### A crystal with a set substitution energy, sought among phosphorus-doped crystals

Which of 12 phosphorus-doped crystals has a substitution energy of 1.515 eV, to within 0.040 eV? To answer this, the substitution energy is calculated for one candidate at a time, with PBE+D3(BJ) in GPAW.

The table below lists the distance to the site's neighbours of each candidate, taken from earlier calculations.

| candidate | crystal structure | defect | mean distance to neighbours (Å) |
|---|---|---|---|
| TaWSe3S | P3m1 | P-doped, cell of 24 atoms | 2.45 |
| NbMoSe3S | P3m1 | P-doped, cell of 36 atoms | 2.44 |
| W2Mo2Se7S | Pm | P-doped, cell of 24 atoms | 2.40 |
| BiSI | Pnma | P-doped, cell of 24 atoms | 2.71 |
| InSe | P-6m2 | P-doped, cell of 32 atoms | 2.52 |
| VMoS4 | P-6m2 | P-doped, cell of 24 atoms | 2.42 |
| W2Se3S | P3m1 | P-doped, cell of 24 atoms | 2.42 |
| HfSeS | P3m1 | P-doped, cell of 27 atoms | 2.55 |
| W2TeS3 | P3m1 | P-doped, cell of 24 atoms | 2.44 |
| WSeS | P-6m2 | P-doped, cell of 24 atoms | 2.43 |
| WSe2 | P6_3/mmc | P-doped, cell of 24 atoms | 2.41 |
| Mo4Se5S3 | P3m1 | P-doped, cell of 36 atoms | 2.44 |

For phosphorus-doped crystals, previous results indicate that the substitution energy is mostly higher where the distance to the site's neighbours is larger. The search makes use of this when choosing the next crystal.

The first candidate is P-doped WSeS, whose substitution energy comes out as 1.257 eV.

Since the value falls short of the target, the next candidate should have a larger distance to the site's neighbours. This is P-doped InSe, at 2.52 Å, which yields 1.532 eV.

This is the crystal that was sought, so the search stops after two runs.